We look for the biaxial strain in the (10-10) plane that brings the maximum zone-centre phonon frequency without LO shift of SiPbC2 (P3m1) to 787 cm⁻¹, within 2 cm⁻¹, using PBE calculations in the unnamed code. The accessible settings are limited to -1.5, -1, -0.5 and 0 %.

The search starts at 0 %, which gives 777 cm⁻¹.

Since the first run sat at one end of the range and came out too low, only the settings on the opposite side are left. -0.5 % is next and gives 787 cm⁻¹. The target 787 cm⁻¹ is met within the tolerance, and the search ends.